Finding the share of S replaced by Se that gives BaS (rock salt) a chosen band gap

Using Quantum ESPRESSO 7.5 with PBEsol, we search for the share of S replaced by Se at which BaS (rock salt) reaches a band gap of 2.031 eV, within 0.010 eV. Calculations are available only at the following settings: 0, 25, 50, 75 and 100 %.

At 50 %, the first calculation gives 1.901 eV. The value is too low. Since one run cannot tell us in which direction to move, we try a second setting, 75 %, and obtain 1.865 eV. The direction was wrong, so we go the other way, to 25 %. The result is 1.959 eV. The last step went the right way but not far enough, so the next run is at 0 %, further on. It gives 2.025 eV. With this, the target of 2.031 eV is met within the tolerance, and the search is complete.